The aim of this search is to find the share of Zn replaced by Mg at which the lattice parameter c of Zn2SiSnO6 (R3) reaches 13.724 Å, within 0.005 Å. The question is answered with MACE-MPA-0+D3(BJ) calculations in MACE. The calculations are possible at the settings 0, 25, 50, 75 and 100 % and at no others.

At 50 %, the first run gives a value of 13.758 Å. Because the result is too high and a single run cannot reveal the direction to take, a further calculation follows at 100 %. It gives 13.681 Å. The last two runs define a straight line that crosses the target at about 72 %. Of the available settings, 75 % is closest, and it yields 13.721 Å. The value now agrees with the target of 13.724 Å within the tolerance, and the search is complete after three runs.